**Finding the share of K replaced by Na that gives K3TaNb2O9 (Amm2) a target formation energy**

We want to find the share of K replaced by Na at which K3TaNb2O9 (Amm2) has a formation energy of -2.8687 eV/atom, to within 0.0020 eV/atom, using r2SCAN in VASP. Runs are only possible at the following settings: 0, 33.3, 66.7 and 100 %.

At 66.7 %, the first calculation yields -2.8337 eV/atom. Because the result is too high and the trend is not yet known, a second calculation follows at 100 %, with -2.8177 eV/atom. Since the last step took us further from the target, the next run is at 0 %, on the opposite side, and gives -2.8676 eV/atom. This lies within the tolerance of the target, so the search ends here, after three runs.

For reference, all of these runs are collected here in the order in which they were made.

```
share replaced (%)  formation energy (eV/atom)
66.7                                   -2.8337
100                                    -2.8177
0                                      -2.8676
```